The biaxial strain in the (001) plane at which Si7Sn (Amm2) attains a strain normal to the plane of −2.9 %, within 0.3 %, is sought through calculations with CHGNet 0.3.0 in the chgnet package. The computed data cover only the settings -2, -1, +1 and +2 %.

The search starts at −1 %, with 1.5 %. The value so far is too high. Since a crystal that is stretched in a plane usually gets thinner across it, the next run uses +1 %, which gives −1.5 %. A straight line through the last two runs reaches the target at about +1.9 %, and the nearest available setting, +2 %, gives −2.8 %. The target of −2.9 % is thus met within the tolerance.